# Thickness of a film with (110) faces needed to reach a target electron affinity in InP (zinc blende)

We look for the thickness of a film with (110) faces at which the electron affinity of InP (zinc blende) equals 3.82 eV, allowing a tolerance of 0.02 eV. The answer comes from calculations with HSE06@PBE in GPAW 26.7.0. All structures were first relaxed with PBEsol. Only then were the listed properties calculated, with a different method. For this question, results exist at 4.2, 8.3, 12.5 and 16.6 Å only.

The search starts at 4.2 Å, and the value there is 3.41 eV. Run one used an extreme setting and fell short of the target. With only one direction left to try, 8.3 Å came next and gave 3.66 eV. Since the last step helped but fell short, we move further, to 12.5 Å, where the value is 3.81 eV. This meets the target within the tolerance, and the search stops after three runs.

All runs discussed so far are collected in the following table, in the order they were made.

```
thickness (Å)	electron affinity (eV)
4.2	3.41
8.3	3.66
12.5	3.81
```